Among 12 point defects in crystals that contain tungsten, one with a change in volume per atom of 1.9 % (within 0.2 %) is sought. Candidates are calculated one after the other with PET-OMat-S+D3(BJ) in UPET. The following table lists the previously calculated distance to the site's neighbours of each candidate.

```
candidate   crystal structure                                                                defect  mean distance to neighbours (Å)
WSeS                   P6_3mc                                            Cl-doped, cell of 24 atoms                           2.4836
W4TeSe7                  P3m1                                            Sb-doped, cell of 48 atoms                           2.7418
WTeSe                  P6_3mc  Sn-doped, −1.5% biaxial strain in the (0001) plane, cell of 24 atoms                           2.8023
W4Se5S3                    Cm                                             P-doped, cell of 24 atoms                           2.4495
W4Se3S5                  P3m1                                             N-doped, cell of 36 atoms                           2.0396
W2Mo2Se5S3               P3m1                                            In-doped, cell of 36 atoms                           2.6798
W3MoSe4S4               P-6m2                                                                 25% P                           2.4282
W2Mo2Se3S5               P3m1                                            As-doped, cell of 36 atoms                           2.5578
WMoSe4                  P-6m2                                            In-doped, cell of 24 atoms                           2.6919
WSe2                 P6_3/mmc   V-doped, −4.5% biaxial strain in the (0001) plane, cell of 24 atoms                           2.4656
MgZnW2O8                   P2                                             N-doped, cell of 24 atoms                           1.8751
WMo3Se2S6                P3m1                                                                 25% N                           2.0349
```

Among point defects in crystals that contain tungsten, distance to the site's neighbours and change in volume per atom mostly rise together according to earlier results. This trend was used to pick the next candidate. For W3MoSe4S4 with 25% P, taken as the first candidate, −1.9 % is obtained. This is too low, so a crystal with a larger distance to the site's neighbours is taken next: Sn-doped WTeSe, with a distance to the site's neighbours of 2.8023 Å. It gives 1.9 %. With the target of 1.9 % matched within tolerance, the search ends at this crystal after two runs.